Goal: a density of 3.98 g/cm³, to within 0.10 g/cm³. The candidates are 9 crystals of space group Fd-3m. PET-OMat-S+D3(BJ) calculations in UPET are run for one at a time.

The mean atomic mass of each candidate is already known:

```
candidate  mean atomic mass (u)
TiO2                         27
SnS2                         61
Nd2Hf2O7                     69
V2Cd2O7                      40
Y2Mn2O7                      36
Ge3N4                        39
Si3N4                        20
NiO2                         30
Cd2Sb2O7                     53
```

The choice is guided by earlier results. In crystals of space group Fd-3m, a higher mean atomic mass mostly comes with a higher density.

The first candidate is Nd2Hf2O7. Its density comes out at 8.32 g/cm³. That is too high. So a crystal with a lower mean atomic mass comes next: NiO2, whose mean atomic mass is 30 u. It gives 5.01 g/cm³. The value is above the target. Next is Si3N4, with a lower mean atomic mass of 20 u. It gives 4.03 g/cm³. Close enough. This is the crystal with a result near 3.98 g/cm³, and no more candidates are needed.